## The mean nearest-neighbour distance of Cs2YAsSe (P-6m2) as a function of biaxial strain in the (0001) plane

At which biaxial strain in the (0001) plane does the mean nearest-neighbour distance of Cs2YAsSe (P-6m2) come to 3.113 Å, within 0.003 Å? We answer this with LDA calculations in VASP. Runs are available at -1, 0, +1 and +2 % and at no other setting.

The first run, at 0 %, gives 3.077 Å. The value so far is too low. Since stretching a crystal usually moves its atoms apart, the search moves to +2 %, which gives 3.114 Å. This is within the tolerance, so the search ends.